Finding the pressure at which ScAs (rock salt) reaches a target elastic constant C11

At which pressure does the elastic constant C11 of ScAs (rock salt) come to 310.01 GPa, within 7.00 GPa? This is determined with PBEsol in VASP. Calculations are available only at 0, 5, 10 and 15 GPa.

The calculation at 15 GPa comes first and gives 354.27 GPa. The first run used an extreme setting and gave a value above the target, so only settings on one side remain. The next is 5 GPa, which gives 263.74 GPa. A straight line through the last two runs reaches the target at about 10.1 GPa. The nearest available setting, 10 GPa, gives 309.89 GPa. The target of 310.01 GPa is thus met within tolerance, after three runs.